### Reaching a target volume per atom in LiNbO3 (R-3) by varying the biaxial strain in the (0001) plane

Goal: a volume per atom of 10.637 Å³ for LiNbO3 (R-3), within 0.020 Å³, by choosing the biaxial strain in the (0001) plane. Method: PET-OMAD-S, run in UPET. Runs are available only at -2.25, -1.5, -0.75 and 0 %.

The starting point is 0 %. There the value is 11.030 Å³. At this point the value is too high. A known fact helps here: stretching a crystal usually gives it more volume. It points the search toward -0.75 %. The value for -0.75 % is 10.901 Å³. Fitting a straight line to the last two runs gives about -2.28 %. So the next run is at -2.25 %. It gives 10.640 Å³. That result is close enough to the target of 10.637 Å³. The search stops here.

Here is the full list of runs, in the order in which they were made.

```
strain (%)  volume per atom (Å³)
0                         11.030
-0.75                     10.901
-2.25                     10.640
```